A search among crystals of space group Fd-3m for a target mean nearest-neighbour distance

Which of 9 crystals of space group Fd-3m has a mean nearest-neighbour distance of 1.3601 Å, within a tolerance of 0.0100 Å? To answer this, the mean nearest-neighbour distance of individual candidates is calculated in turn with MACE-MPA-0+D3(BJ) in MACE.

Values of the mean atomic mass, available beforehand for every candidate, are collected in the table below.

```
candidate,mean atomic mass (u)
Ge3N4,39.1
ScInN2,46.9
SnO2,50.2
Ca2Ta2O7,50.4
CO2,14.7
Bi2O3,93.2
Si3N4,20.0
Hf3N4,84.5
Ta2Zn2O7,55.0
```

The choice of candidates draws on earlier results for crystals of space group Fd-3m, which indicate that a higher mean atomic mass mostly goes together with a larger mean nearest-neighbour distance. The calculation for Bi2O3, taken first, gives 2.1530 Å. To lower the result, a candidate with a lower mean atomic mass is selected, namely CO2 (14.7 u). It yields 1.3597 Å. The result matches the target of 1.3601 Å within the tolerance, so this crystal is identified as the one sought.